Al3Ga5As8 (Cm): adjusting the pressure to obtain a set density

For Al3Ga5As8 (Cm), the pressure was varied to bring the density to 5.26 g/cm³, within 0.02 g/cm³. Each run was an LDA calculation in CP2K. Because runs were possible at 0, 2, 4 and 8 GPa only, the search was restricted to this set of settings.

I started at 0 GPa, which gave 4.80 g/cm³. At this point the value was too low. From physics, pressure raises the density. Following this, 2 GPa was run next and gave 4.92 g/cm³.

A straight line through the last two runs reached the target at about 7.7 GPa. The nearest available setting was 8 GPa, which gave 5.25 g/cm³. This result was close enough to the target of 5.26 g/cm³, and the search was stopped after three runs.